Calculations with PBEsol in the unnamed plane-wave code are used to identify which of 10 crystals that contain tin reaches a maximum zone-centre phonon frequency without LO shift of 224.2 cm⁻¹, within 10.0 cm⁻¹, by taking the candidates one at a time. For each candidate, the mean atomic mass is known in advance, as shown in the following table.

| candidate | structure | mean atomic mass (u) |
|---|---|---|
| InAg6Sn | P-6m2 | 110.1 |
| CoSn2 | I4/mcm | 98.8 |
| Mg2SnPbS4 | Cmmm | 62.8 |
| CuSn | NiAs type | 91.1 |
| Cs2SnF6 | Fm-3m | 55.4 |
| Ba2TiSnO6 | P4mm | 53.7 |
| ZnAg2SnS4 | I-4 | 66.0 |
| NiIrSn4 | P4/mmm | 121.0 |
| Cu4PdSn | F-43m | 79.9 |
| Cu2ZnSnS4 | P-42c | 54.9 |

For crystals that contain tin, earlier results suggest that the mean atomic mass and the maximum zone-centre phonon frequency without LO shift tend to move in opposite directions: a higher mean atomic mass mostly comes with a lower maximum zone-centre phonon frequency without LO shift. This guides the choice of candidates.

The first candidate is Cu2ZnSnS4, and its maximum zone-centre phonon frequency without LO shift comes out as 347.0 cm⁻¹. That result is too high, so a crystal with a higher mean atomic mass comes next: ZnAg2SnS4, whose mean atomic mass is 66.0 u. It gives 332.6 cm⁻¹. Because the last value is too high, the next candidate should have a higher mean atomic mass. Cu4PdSn, at 79.9 u, is chosen and yields 340.6 cm⁻¹. Cu4PdSn brings the value further from the target, contrary to the guide. The mean atomic mass is therefore not all that counts, and the search continues. Being above the target, the result points toward a higher mean atomic mass, so we calculate CoSn2 (98.8 u) and find 230.5 cm⁻¹. This crystal is therefore the one the search was looking for.